Goal: a mean nearest-neighbour distance of 2.5609 Å for InS (Pnnm), within 0.0060 Å, set by share of S replaced by Se. All runs are PET-MAD-S 1.6+D3(BJ) calculations in UPET. Calculations can be set up at 0, 25, 50, 75 and 100 % and at no other settings.

Run 1 is at 25 %: 2.5394 Å.

The first value was too low. A run at 75 %, made to find the direction, gives 2.6010 Å.

The last two runs, joined by a straight line, meet the target at roughly 42 %. The next run is at 50 %: 2.5638 Å.

The target is met within the tolerance, which ends the search.